Searching crystals of four elements for a wanted volume per atom

The question was which of these 10 crystals of four elements has a volume per atom of 12.79 Å³, give or take 0.30 Å³. I ran the candidates one by one with LDA in the unnamed plane-wave code.

These are the known mean atomic masses of the candidates:

```
candidate,mean atomic mass (u)
TaReW2S8 (P-6m2),82.6
NbRe3Se2S6 (P3m1),83.5
Sc2CdSnO6 (P-6m2),41.7
TiSnSO2 (Pmm2),46.1
HfIn2CdO6 (P-6m2),61.7
LaBiS2O (P4/nmm),85.6
ZnCu2GeSe4 (I-4),72.6
BaLaZr2O6 (Fm-3m),55.5
Zr2Si3Sn2C3 (R3m),54.0
Zn5CdS3O3 (P3m1),48.6
```

Earlier results help here. For crystals of four elements, those with a higher mean atomic mass mostly show a larger volume per atom. So the mean atomic mass guides the search. Zn5CdS3O3 came first, with a result of 15.51 Å³. The result was above the target. So I went to a lower mean atomic mass and chose Sc2CdSnO6 (41.7 u). That gave 12.64 Å³. This one fits, so I stopped here.